Our target is an electron affinity of 3.665 eV, with a tolerance of 0.100 eV, somewhere among 13 films with (11-20) faces. We calculate the candidates one by one with PBE in CP2K. The geometries used here come from an earlier relaxation with PBEsol.

For each candidate, the band gap is already available from earlier calculations. The values are as follows.

| candidate | crystal structure | film | band gap (eV) |
|---|---|---|---|
| SrPbF4(11-20) | R-3m | 6.2 Å | 4.4 |
| NaInS2(11-20) | R-3m | 3.8 Å | 2.6 |
| SrCa3O4(11-20) | R-3m | 5.2 Å | 1.4 |
| AlBN2(11-20) | P3m1 | 4.3 Å | 1.8 |
| GaIn4SbAs4(11-20) | R3m | 6.5 Å | 0.3 |
| GaAlAs2(11-20) | R3m | 12.1 Å | 0.9 |
| Zn4CdSe5(11-20) | R3m | 4.0 Å | 2.4 |
| ScAlMgO4(11-20) | R3m | 4.9 Å | 3.4 |
| CaHfO2F2(11-20) | R3m | 5.5 Å | 4.6 |
| LuScNi2Sb2(11-20) | R3m | 4.3 Å | 0.3 |
| Zn2TeS(11-20) | R3m | 6.1 Å | 1.8 |
| ZnCd2Te2S(11-20) | P3m1 | 4.3 Å | 2.3 |
| Mg5Zn5Se6O4(11-20) | – | 10 Å, O at the surface | 1.8 |

Earlier results for films with (11-20) faces show that those with a larger band gap mostly have a smaller electron affinity. This guides which candidate to try next. The first candidate is Zn4CdSe5(11-20), and its electron affinity comes out as 3.257 eV. The target lies above this result, so the search continues with Zn2TeS(11-20), which has a smaller band gap of 1.8 eV. It yields 3.677 eV. This crystal therefore meets the target of 3.665 eV, and the search is complete after two runs.